# A search of films that contain silicon for a given ionisation energy

The task is to find, among 10 films that contain silicon, one with an ionisation energy of 5.30 eV ± 0.20 eV. Candidates are calculated one after another with PBEsol in Quantum ESPRESSO 7.5.

Earlier calculations give the band gap for every candidate, as the following table shows.

| candidate | crystal structure | film | band gap (eV) |
|---|---|---|---|
| Si4GeSn(010) | Imm2 | 4.0 Å, H-capped | 1.474 |
| SiSnC2(11-20) | R3m | 5.0 Å | 0.166 |
| Si2GeC(11-20) | R3m | 3.5 Å | 0.851 |
| SiCO4(110) | C222_1 | 13.3 Å | 2.884 |
| TiSiC2(11-20) | P3m1 | 8.1 Å | 0.983 |
| SnSiO4(010) | Pc | 16.0 Å | 2.701 |
| SiGe3(10-11) | R-3m | 3.4 Å, H-capped | 2.026 |
| Mg2Si(111) | antifluorite | 18.3 Å | 0.320 |
| MgSiN2(110) | I-42d | 8.2 Å | 2.529 |
| SiGe(110) | zinc blende | 7.9 Å, H-capped | 1.144 |

The choice of candidates is guided by a trend seen in earlier results for films that contain silicon: where the band gap is larger, the ionisation energy is mostly higher as well.

Candidate 1 is SiCO4(110), giving 8.61 eV. The value is too high, so the search turns to a smaller band gap: TiSiC2(11-20), at 0.983 eV, gives 4.38 eV. The straight line through the two latest results reaches the target at a band gap near 1.396 eV, so Si4GeSn(010), at 1.474 eV the nearest remaining choice, is calculated next. It gives 4.75 eV. A straight line through the last two results puts the target at a band gap of about 2.204 eV. Of the remaining candidates, SiGe3(10-11) comes nearest (2.026 eV), and it gives 5.15 eV. The result matches the target of 5.30 eV within the tolerance, and this crystal is the one sought. The search ends after four runs.